We want to find the strain along [1-100] under uniaxial stress at which the volume per atom of MoN (P6_3/mmc) reaches 10.12 Å³, within 0.01 Å³. To answer this, we run r2SCAN+SOC calculations in the unnamed code. Only the following settings can be computed: 0, +0.8, +1.6 and +2.4 %.

We begin at 0 %, which gives 9.99 Å³.

The result is too low. Physics helps with the next choice here: stretching a crystal usually gives it more volume. Following this, we move to +0.8 %, which gives 10.03 Å³.

Fitting a straight line to the last two points, we expect the target at roughly +2.60 %. The closest available choice, +2.4 %, yields 10.12 Å³.

With this, the target of 10.12 Å³ is met within the tolerance, and we stop.